For TiO2 (I4_1/amd), I searched for the biaxial strain in the (001) plane that brings the volume per atom to 11.66 Å³ ± 0.01 Å³. All runs used PET-OMat-S in UPET. The available settings are limited to -1, 0, +1 and +2 %, and I have no runs at any other value.

At 0 %, the first result was 11.72 Å³.
At this point the result is too high. I know that stretching a crystal usually gives it more volume, so the next setting to try is −1 %. It gave 11.66 Å³.
The result lies within the tolerance of the target, so no further runs are needed.